Task: find the pressure at which the volume per atom of Si2Ge2SnC (P3m1) reaches 16.24 Å³, within 0.10 Å³. We answer this with LDA calculations in GPAW. The available settings are 0, 2, 4 and 8 GPa. No other values can be used.

First we calculate at 0 GPa. This gives 17.48 Å³. The value so far is too high. Since pressure lowers the volume per atom, we move to 2 GPa. It gives 17.06 Å³. A straight line through the last two runs reaches the target at about 5.9 GPa. The nearest available setting is 4 GPa. It gives 16.66 Å³. We draw a straight line through the last two results. It meets the target at about 6.1 GPa. We run at 8 GPa, the closest setting we have, and get 15.96 Å³. No setting meets the tolerance. The neighbouring settings 4 GPa and 8 GPa give results on either side of 16.24 Å³. The better of the two is 8 GPa, at 15.96 Å³. Linear interpolation puts the target near 6.4 GPa.